WB2 (P6_3/mmc): adjusting the biaxial strain in the (10-10) plane to obtain a set volume per atom

I wanted to know at which biaxial strain in the (10-10) plane the volume per atom of WB2 (P6_3/mmc) would come to 9.12 Å³, within 0.02 Å³. This was worked out with PET-OMat-S calculations in UPET. Because runs were possible at -2.4, -1.6, -0.8 and 0 % only, the search was restricted to this set of settings.

At 0 %, the first calculation gave 9.24 Å³. At this point the value was too high. From physics, stretching a crystal usually gives it more volume. Following this, −0.8 % was run next and gave 9.13 Å³. Since this lay within the tolerance, no further runs were needed, and two runs had been made in total.